The aim is to find the biaxial strain in the (100) plane at which ScCrMo2 (P2/m) has an in-plane stress of -2.5 GPa, to within 0.5 GPa. I use PBE in SIESTA. Available settings: -2, -1, +1 and +2 %. Calculations at other settings are not possible.

Starting at +1 %, I get 2.3 GPa.

So far the result is too high. Because more stretching needs more tensile stress, the next run used -1 %. It gives -2.5 GPa.

This meets the target within the tolerance, which ends the search after two runs.